The question is which biaxial strain in the (001) plane gives PbTiO3 (P4mm) a mean nearest-neighbour distance of 1.9898 Å, within 0.0020 Å. Runs at several settings with SevenNet-l3i5+D3(BJ) in SevenNet answer it. For reference, the available settings are -2, -1, 0, +1 and +2 %, and no others.

We begin at +1 %, which gives 2.0185 Å.

So far the result is too high, and stretching a crystal usually moves its atoms apart. The search therefore continues with -1 %, and the value becomes 1.9977 Å.

A linear estimate based on the two most recent runs points to about -1.8 %. Running at the nearest setting, -2 %, gives 1.9906 Å.

This lies within the tolerance, so the search ends after three runs.